Which strain along [110] under uniaxial stress sets the band gap of ZnPbO2 (P4mm) to a given value

For ZnPbO2 (P4mm), I searched for the strain along [110] under uniaxial stress that gives a band gap of 2.898 eV within 0.006 eV, using HSE06@PBE in GPAW. The structures had been relaxed with rev-vdW-DF2 beforehand. There are no runs outside -1.2, 0, +1.2 and +2.4 %, so intermediate settings cannot be checked.

First run, at 0 %: 2.852 eV. Too low. With a single point the direction is unknown, so a second run at +1.2 %: 2.884 eV. Right direction, too short. Going further, to +2.4 %, gives 2.915 eV. Neither +1.2 % nor +2.4 % gets within the tolerance, although the two are neighbours and their results enclose 2.898 eV. Closest: +1.2 % (2.884 eV). If the value varied linearly between them, the target would be reached at about +1.7 %.